MoS2 (2H-MoS2 type): the pressure that gives a density of 5.84 g/cm³ within 0.08 g/cm³ is sought. Each run uses PBEsol in the unnamed code. The grid of settings is fixed at -2, -1, 0, 3, 7, 15, 30, 50, 75 and 100 GPa, so every run has to use one of these.

At 0 GPa the result is 5.42 g/cm³.

Current result: too low. Because pressure raises the density, 50 GPa is the setting to try next. The run gives 7.27 g/cm³.

Straight-line estimate: 11.4 GPa. Next run at 15 GPa, the nearest available, returns 6.19 g/cm³.

A straight line through the last two runs reaches the target near 3.7 GPa. Nearest available setting 3 GPa gives 5.63 g/cm³.

Drawing a line through the last two results gives about 7.5 GPa. At 7 GPa the result is 5.84 g/cm³.

This is within tolerance of the target, so the search ends.